How the pressure changes the volume per atom of FeNiPt2 (P4/mmm)

In this example we search for a value of the pressure. At that value, the volume per atom of FeNiPt2 (P4/mmm) should be 13.60 Å³, give or take 0.01 Å³. We use PBE in GPAW 26.7.0 for every run. Keep in mind that only a few settings are available. They are 0, 1.5, 3 and 4.5 GPa.

First we try 0 GPa. We obtain 13.79 Å³.
The current value is too high. Here the physics helps, since pressure lowers the volume per atom. The next setting is therefore 1.5 GPa. It gives 13.69 Å³.
Let us use a straight line through the last two results. It suggests about 2.9 GPa. The closest setting we can run is 3 GPa. The result there is 13.60 Å³.
This value lies within the tolerance. The search ends after three runs.